## Which of the crystals of three elements has the wanted volume per atom

The question is which of the 14 crystals of three elements reaches a volume per atom of 22.722 Å³ within 0.900 Å³. Each candidate gets its own calculation with PET-OMAD-S in UPET.

Known beforehand is the mean atomic mass of every candidate:

| candidate | structure | mean atomic mass (u) |
|---|---|---|
| Mg2CdO3 | C2/m | 34.8 |
| PbAs2O6 | P-31m | 50.3 |
| CdGeP2 | Amm2 | 61.7 |
| Zn5TeS4 | I-4m2 | 58.3 |
| AlBN2 | P3m1 | 16.5 |
| AlGaCo2 | Heusler | 53.6 |
| SiSnC2 | P6_3mc | 42.7 |
| GaIr2Sn | P-6m2 | 143.2 |
| Al6Sb5As | Pm | 70.5 |
| CsTlCl3 | Fm-3m | 88.7 |
| Cs3RbH4 | Pm-3m | 61.0 |
| AlIn6Sb7 | R3m | 112.0 |
| InH2Cl | P6/mmm | 38.1 |
| GaInSb2 | C2/m | 107.0 |

Among crystals of three elements, those with a higher mean atomic mass mostly have a larger volume per atom. Earlier results show this. The search uses it. The search starts with SiSnC2, whose volume per atom is 13.063 Å³. The result is below the target, so a crystal with a higher mean atomic mass comes next. This is CsTlCl3, with 88.7 u. Its result is 33.578 Å³. A straight line through the last two results puts the target at a mean atomic mass of about 64.4 u. Of the candidates left, CdGeP2 is closest, at 61.7 u. It gives 22.639 Å³. This is the crystal that was sought. The search ends.